Here's a search for the biaxial strain in the (10-10) plane at which Ru (hcp) has a minimum optical phonon frequency of 162.68 cm⁻¹ (tolerance 0.70 cm⁻¹). All runs are GFN1-xTB, done in tblite. Only -2.4, -1.6, -0.8 and 0 % are available as settings for the runs, so intermediate values can't be checked directly.

First run: 0 %, giving 157.74 cm⁻¹.
That first value was too low, and because it came from the setting at the edge of the range, there's just one direction left to try. −1.6 % came next and gave 166.85 cm⁻¹.
Drawing a straight line through the last two results puts the target at roughly −0.87 %. The closest available setting, −0.8 %, gives 162.27 cm⁻¹.
That sits within the tolerance of the target, so no further runs are needed. Total: three runs.